The question here is at which biaxial strain in the (001) plane the static permittivity of Cs2BrCl (P4/mmm) reaches 10.00, within 0.20. We answer it with PBEsol calculations in Quantum ESPRESSO 7.5. The settings we can run are -3, -1.5, 0, +1.5 and +3 %, and those are the only ones available to us.

Starting at +3 %, we get 11.66. Starting at the edge of the available settings gave a value above what we want. Nothing lies past that edge, so the search can only continue inward, with +1.5 %. That run gives 10.10. That is within the tolerance, and the search stops after two runs.